The task is to determine the share of Pt replaced by Pd that brings the density of states near the Fermi level of SrPt5 (P6/mmm) to 0.794 states/eV per atom within 0.009 states/eV per atom. All runs use PBEsol in VASP. Runs are available only at the following settings: 0, 20, 60, 80 and 100 %.

The search starts at 60 %, which gives 0.750 states/eV per atom.

The result is below the target. A second run at 20 % is needed to see which way to go, and it gives 0.673 states/eV per atom.

By a linear estimate, the target lies at about 83 %. Running at the nearest available setting, 80 %, gives 0.796 states/eV per atom.

This satisfies the tolerance, so no further runs are needed. Total: three runs.